### Screening crystals that contain selenium for a wanted volume per atom

Which of 10 crystals that contain selenium has a volume per atom of 28.6 Å³, within 0.3 Å³? To answer this, candidates are calculated one after another with revTPSS in VASP.

Below, the table lists the mean atomic mass of each candidate, which is already known.

| candidate | mean atomic mass (u) |
|---|---|
| NaLi2AgSe2 (P-4m2) | 50.4 |
| AlAgSe2 (I-42d) | 73.2 |
| Ge4Se3S (P4/mmm) | 69.9 |
| Hg4Te3Se (P-43m) | 158.0 |
| LiSbSe2 (Pmmn) | 71.7 |
| MgGaInSe4 (R3m) | 75.0 |
| SnPb4Se5 (I4/mmm) | 134.2 |
| GeSe (rock salt) | 75.8 |
| Sn4Se3S (P4/mmm) | 93.0 |
| BeSe (P4_2/mnm) | 44.0 |

The next candidate was chosen using a trend from earlier results for crystals that contain selenium: a higher mean atomic mass mostly goes with a larger volume per atom.

We start with Hg4Te3Se, which gives a volume per atom of 34.2 Å³. Too high, so a crystal with a lower mean atomic mass is tried: SnPb4Se5, at 134.2 u, which gives 28.6 Å³. This crystal meets the target within the tolerance, which ended the search after two runs.